Using MEAM in LAMMPS 22 Jul 2025, I searched for the biaxial strain in the (001) plane at which MnNi3 (Cu3Au type) has a mean nearest-neighbour distance of 2.4815 Å, within 0.0030 Å. Only the settings -2.25, -1.5, -0.75 and 0 % are open to calculation here.

The first run, at 0 %, gives 2.5180 Å. The current value is too high. From physics, stretching a crystal usually moves its atoms apart. The next setting is therefore -1.5 %, and there the value is 2.4802 Å. With this result the search is finished, after two runs in total.